At what strain along [0001] under uniaxial stress does Si2GeC (P3m1) attain a minimum optical phonon frequency of 101 cm⁻¹, to within 2 cm⁻¹? Calculations with PET-OMat-S in UPET are used to answer this. Within this study, a crystal can be evaluated at -3.6, -2.4, -1.2 and 0 % only.

The first run, at 0 %, gives 135 cm⁻¹. The initial calculation was made at an extreme setting and produced a value above the target. This leaves only settings on one side, and the search proceeds to -2.4 %, for which the result is 116 cm⁻¹. A straight line through the last two results reaches the target at about -4.3 %. The nearest available setting, -3.6 %, gives 101 cm⁻¹. The result lies within the tolerance, so the search is concluded.